In this exercise, the Young's modulus of 9 crystals of space group Cm is calculated candidate by candidate with MACE-MPA-0 in MACE, until one is found at 315 GPa within 9 GPa.

Earlier calculations provide the volume per atom for every candidate. These values are collected below.

```
candidate  volume per atom (Å³)
Sn4Se5S3                  26.41
HfCrCN                    10.00
Ca5MgSe6                  34.56
Sc2Ge2Te5                 29.77
Ta4Nb2C3                  13.99
GaInBSb3                  27.27
GaIn5AsN5                 17.08
Li2TaNbO6                 12.84
Ta3Nb2C5                  11.72
```

Among crystals of space group Cm, a larger volume per atom has mostly gone together with a lower Young's modulus in earlier results. We use this tendency to choose among the candidates.

We begin with Ta3Nb2C5, for which the calculation gives 238 GPa. As the result is too low, we proceed to HfCrCN, whose volume per atom of 10.00 Å³ is smaller. The calculation gives 311 GPa. This meets the requirement, and the search is complete after two runs.